Identifying, among films with (11-20) faces, a crystal with a given ionisation energy

Among 10 films with (11-20) faces, a crystal with an ionisation energy of 5.1 eV, within 0.1 eV, was sought by calculating the ionisation energy of one candidate after another with PBEsol in CP2K 2026.2. Before the calculations, the structures were relaxed with r2SCAN.

The band gap of each candidate is known from earlier calculations and is listed in the following table.

```
candidate           crystal structure   film  band gap (eV)
LiSbO3(11-20)                     R-3  7.8 Å           2.04
AlGa4Sb2As3(11-20)                R3m  6.2 Å           0.16
AlGaIn3P5(11-20)                  R3m  6.1 Å           0.64
SrCaCu2P2(11-20)                P-3m1  4.0 Å           0.87
TiO2(11-20)                    P6_222  6.7 Å           2.74
SnPb2Se3(11-20)                 P-3m1  4.3 Å           1.23
Zn3SeS2(11-20)                   P3m1  5.8 Å           2.23
In3P2N(11-20)                    P3m1  5.9 Å           0.52
KLuS2(11-20)                     R-3m  6.0 Å           1.86
InGaZnO4(11-20)                   R3m  8.3 Å           1.30
```

The choice was guided by earlier results for films with (11-20) faces, in which a larger band gap usually accompanied a higher ionisation energy. The initial candidate, InGaZnO4(11-20), has a calculated ionisation energy of 6.1 eV. As the value is above the target, AlGaIn3P5(11-20) is chosen next for its smaller band gap of 0.64 eV, and it gives 5.4 eV. From the last two results, a linear estimate points to a band gap of about 0.36 eV. Among the crystals not yet calculated, In3P2N(11-20) lies nearest, at 0.52 eV, and gives 5.1 eV. This crystal is therefore the one that was sought, and the search ended there.